Using SCAN+rVV10 in VASP 6.6.1, we calculate the effective electron mass of one candidate at a time, looking among 13 crystals that contain oxygen for one that gives 0.166 mₑ within 0.020 mₑ. Earlier calculations give the minimum direct gap for every candidate, as shown in the following table.

```
candidate                  minimum direct gap (eV)
SrHfO3 (I4/mcm)                                4.7
ZnO (wurtzite)                                 1.1
YAuO2 (R-3m)                                   2.8
GaBiSeO6 (P312)                                1.9
CaSn2PbO6 (P4/mmm)                             2.4
Ba4CdO5 (I4/m)                                 2.6
MgHfO3 (R-3)                                   5.6
YAgO2 (R-3m)                                   3.4
ScTaPb2O6 (Pmm2)                               3.1
TaAgO3 (cubic perovskite)                      2.6
KNbO3 (R3m)                                    3.6
LaTaSn2O6 (Fm-3m)                              1.5
Al2CO (I-42d)                                  2.7
```

When we look at earlier results for crystals that contain oxygen, a larger minimum direct gap tends to go with a larger effective electron mass. That gives us a sensible way to choose. To begin, we take LaTaSn2O6, which gives 0.278 mₑ. We are above the target, so we go to ZnO, whose minimum direct gap of 1.1 eV is smaller. This gives 0.178 mₑ. This crystal matches the target closely enough, and the search is complete.